This section searches 9 crystals that contain barium for a mean nearest-neighbour distance of 2.1884 Å, with a tolerance of 0.0200 Å. The mean nearest-neighbour distance is calculated for each candidate in turn, with PW91 in SIESTA.

Below, each candidate is listed with its mean atomic mass, which is known beforehand.

| candidate | mean atomic mass (u) |
|---|---|
| BaMoAs2O8 (C2/m) | 43 |
| Ba2GePbF12 (C2/m) | 49 |
| BaAl2SnO6 (P4/mmm) | 41 |
| Ba4ZrHfPb2O12 (I4/mmm) | 71 |
| BaNaP (P-62m) | 64 |
| Ba2HfPbO6 (P4/mmm) | 76 |
| Ba2ScTaO6 (Pmm2) | 60 |
| BaAg2O2 (I4_1/amd) | 77 |
| Ba3In2Cl2O5 (I4/mmm) | 66 |

The choice is guided by a trend seen in earlier results for crystals that contain barium: those with a higher mean atomic mass mostly show a larger mean nearest-neighbour distance.

The first candidate is Ba2GePbF12, with a mean nearest-neighbour distance of 2.0923 Å. The value falls short of the target. Next is Ba2ScTaO6, which has a higher mean atomic mass (60 u), and it gives 2.1696 Å. With this result the target is met, and the search among the crystals is complete.